**Exercise: a search through crystals of space group P-1 for a chosen formation energy**

In this exercise, we search 12 crystals of space group P-1 for one with a formation energy of -2.96 eV/atom, to within 0.10 eV/atom. Each candidate is calculated separately with PBEsol in Quantum ESPRESSO.

Earlier calculations give the volume per atom of each candidate, listed in the table below.

```
candidate    volume per atom (Å³)
Zn3CdSe4O12                11.840
HfTi2VO8                   10.684
WMoO6                      13.366
Mg2ZnCoF8                  11.245
V2GaInO8                   10.358
Zn2PHS5                    19.596
ScTaO4                     10.776
NaV4SbO12                  14.170
Sb4Te3Se3                  28.858
Ga3PN2                     14.230
ZrTiSi4                    15.202
Al2SiO5                     9.267
```

Earlier results tell us something useful here: among crystals of space group P-1, the formation energy is mostly higher when the volume per atom is larger. The choice of candidates follows this trend.

1. We start with ZrTiSi4. Its formation energy is -0.68 eV/atom.
2. Since we are above the target, we move to a smaller volume per atom and try Al2SiO5, with a volume per atom of 9.267 Å³. This gives -3.02 eV/atom.

This lies within the tolerance of the target, so we have found our crystal.